The target is a mean nearest-neighbour distance of 2.0357 Å for ZnSnO2 (Pm), with a tolerance of 0.0010 Å. The setting to be varied is the pressure. All runs use LDA in CP2K. Calculations are available only at the following settings: 0, 2, 4 and 6 GPa.

The first run, at 0 GPa, gives 2.0385 Å.

The current value is too high. We recall that pressure usually brings the atoms closer together. This points to 2 GPa as the next setting, and the calculation gives 2.0335 Å.

The settings 0 GPa and 2 GPa are neighbours, and the target of 2.0357 Å lies between their results. Neither result is within the tolerance. The closest is 2 GPa, with 2.0335 Å. A straight line between the two results reaches the target at about 1.1 GPa.